This exercise finds the pressure giving ZnCd4HgS6 (Cm) a minimum direct gap of 1.79 eV, within 0.01 eV. All runs are HSE06@PBE calculations in GPAW 26.7.0. The geometries used here come from earlier relaxations with PBE. The choice of settings is limited to 0, 1, 2, 3 and 4 GPa.

The first run, at 0 GPa, gives 1.67 eV.

The first result, taken at an end of the range, was too low. This leaves only one direction open. Running with 2 GPa gives 1.76 eV.

A straight line through the last two runs reaches the target at about 2.7 GPa. The nearest available setting is 3 GPa, which gives 1.79 eV.

The result lies within the tolerance, and the target of 1.79 eV is met after three runs.